## Finding the biaxial strain in the (0001) plane for a set band gap in NaLi5P2 (P3m1)

At which biaxial strain in the (0001) plane does the band gap of NaLi5P2 (P3m1) come to 0.787 eV, within 0.008 eV? Calculations with LDA in PySCF 2.15.1 answer this. The calculations use crystal structures relaxed beforehand with another method, PBEsol. Runs are possible at -2, -1, 0, +1 and +2 % only.

Starting at 0 %, the calculation gives 0.823 eV. That exceeds the target. To learn which way to go, a second run at +1 % follows and returns 0.862 eV. The last two runs, joined by a straight line, point to about −0.9 %. The search takes −1 %, the nearest available, and obtains 0.783 eV. This result is close enough to 0.787 eV, and the search ends after three runs.